For SiGe2Sn (Cm), the share of Sn replaced by Pb is changed until the lattice parameter c comes to 11.51 Å, within 0.01 Å. Method: LDA. Program: CP2K. Runs are available only at 0, 33.3, 66.7 and 100 %.

First run: 33.3 %, giving 11.57 Å. The result is too high. One point does not give a direction. So the next run is at 66.7 %, giving 11.62 Å. Wrong direction. So the next run is at 0 %, on the other side. Result: 11.51 Å. This is within the tolerance. The search ends.